# Search among crystals that contain aluminium for a specified value of the phonon-limited resistivity at 300 K

Which of 9 crystals that contain aluminium has a phonon-limited resistivity at 300 K of 21.82 μΩ cm, to within 1.00 μΩ cm, is determined by calculating one candidate after another with r2SCAN in the unnamed code. The following table lists the Drude plasma energy of the candidates as determined in earlier calculations.

```
candidate     structure  Drude plasma energy (eV)
TiAlNiCu          F-43m                      3.31
LiAl3        Cu3Au type                      8.79
Al2Ni            P2_1/m                      4.56
Li2TiAl         Heusler                      3.51
AlAg5             P-62m                      7.60
TiAl               Pmma                      3.69
Al2Ni             P-3m1                      6.38
Al3Ag              Pmmm                      9.54
Al2Cu      antifluorite                      8.15
```

Candidates were chosen with reference to earlier results for crystals that contain aluminium, which show that a higher Drude plasma energy mostly goes with a lower phonon-limited resistivity at 300 K. The first candidate is Al2Cu, for which a phonon-limited resistivity at 300 K of 4.00 μΩ cm is obtained. Since the value is too low, the search moves to a lower Drude plasma energy. For Al2Ni (P-3m1), with 6.38 eV, 6.50 μΩ cm is obtained. With the result below the target, Al2Ni (P2_1/m) is selected next for its lower Drude plasma energy of 4.56 eV. This yields 21.28 μΩ cm. This is within the tolerance of the target, 21.82 μΩ cm, and this crystal is therefore identified as the one sought. The search ended after three runs.